The task was to identify which of 10 crystals of space group Imm2 that contain nitrogen has a formation energy of -0.34 eV/atom within 0.06 eV/atom. The formation energy was computed successively for individual candidates with LDA in SIESTA. Earlier calculations provide the volume per atom for all candidates, as summarised below.

| candidate | volume per atom (Å³) |
|---|---|
| Ta4NbWC2N4 | 11.14 |
| Si3Ge3N8 | 9.03 |
| B4AsPN2 | 12.07 |
| In7P6N | 23.48 |
| Al3Ga2AsN4 | 12.49 |
| Sc2AlGaInN5 | 10.39 |
| ZrHf2W2N5 | 10.70 |
| Ga2In3AsN4 | 15.50 |
| Ga5As3N2 | 17.21 |
| Ga2Sb3AsN4 | 16.65 |

Earlier results for crystals of space group Imm2 that contain nitrogen show that those with a larger volume per atom mostly have a higher formation energy. This trend was used to guide the choice among the candidates.

1. For Sc2AlGaInN5, the first candidate, the calculation yields -1.46 eV/atom.
2. As the result falls short of the target, we turned to a crystal with a larger volume per atom, namely Ga5As3N2 (17.21 Å³), which yields -0.36 eV/atom.

This agrees with the target of -0.34 eV/atom within the tolerance, so this crystal is the one sought, identified after two runs.